Finding the share of Cl replaced by Br that gives Cs2CdPbCl6 (P4/mmm) a target mean nearest-neighbour distance

The search looks for the share of Cl replaced by Br that brings the mean nearest-neighbour distance of Cs2CdPbCl6 (P4/mmm) to 2.97 Å within 0.01 Å, using PBE calculations in VASP 6.6.1. Each run must use one of the following settings: 0, 33.3, 50, 83.3 and 100 %.

At 100 %, the first calculation gives 3.09 Å. Result of the first run, at the edge of the range: too high. The search therefore moves to the only side left and runs 50 %, obtaining 3.00 Å. A straight line through the last two runs reaches the target at about 33 %. The nearest available setting, 33.3 %, gives 2.97 Å. This meets the target 2.97 Å within the tolerance. The search ends here, after three runs.